Calculations with r2SCAN in VASP are used to search 8 crystals of space group Fm-3m for one whose effective hole mass comes to 2.005 mₑ, allowing a deviation of 0.070 mₑ, with one candidate calculated at a time. Earlier calculations have already provided the minimum direct gap for every candidate, and these values are collected below.

| candidate | minimum direct gap (eV) |
|---|---|
| LiRePb2O6 | 1.70 |
| K3InF6 | 6.28 |
| TiSnPb2O6 | 3.11 |
| Cs2NaBiBr6 | 3.68 |
| Li2AgSbBr6 | 2.20 |
| Rb2KInF6 | 6.41 |
| K2NaAsCl6 | 3.58 |
| Cs2AgBiBr6 | 2.69 |

Earlier results for crystals of space group Fm-3m show that those with a larger minimum direct gap mostly have a larger effective hole mass, and this trend guides the choice of candidates.

Starting with Li2AgSbBr6, the calculation gives an effective hole mass of 0.316 mₑ.

The result lies below the target, so the next candidate should have a larger minimum direct gap. This is K3InF6, whose minimum direct gap is 6.28 eV, and it yields 2.104 mₑ.

The result lies above the target, so the next candidate should have a smaller minimum direct gap. This is Cs2NaBiBr6, whose minimum direct gap is 3.68 eV, and it yields 1.994 mₑ.

With this result, the crystal in question is identified as the one that was sought, after three runs in total.